## Screening crystals that contain oxygen by bulk modulus

Task: among 10 crystals that contain oxygen, find one with a bulk modulus of 132.43 GPa, within 7.00 GPa. I compute one candidate at a time, using SevenNet-l3i5+D3(BJ) in SevenNet.

I start from the volumes per atom calculated earlier for each candidate.

| candidate | structure | volume per atom (Å³) |
|---|---|---|
| BaSrSn2O4 | P2_1 | 18.66 |
| BaGaBH2O3 | P6_3/m | 12.26 |
| NaYSn2O6 | P4/mmm | 13.01 |
| HfTi2Pb3O9 | Cm | 13.24 |
| Zr2SiGeO8 | I-4m2 | 11.59 |
| MgSn2PbO4 | I4mm | 18.05 |
| Al3InO6 | R3 | 9.55 |
| YScTa2O8 | P2 | 12.31 |
| ZrHfO4 | Cmmm | 12.86 |
| ScInCdO4 | R3m | 13.96 |

Previous results for crystals that contain oxygen link volume per atom and bulk modulus. Those with a larger volume per atom mostly have a lower bulk modulus, and I choose on that basis. Starting with NaYSn2O6: 159.73 GPa. The result is above the target, so the next pick has a larger volume per atom. That is ScInCdO4, with 13.96 Å³, and it gives 137.66 GPa. This crystal meets the target. Done after two runs.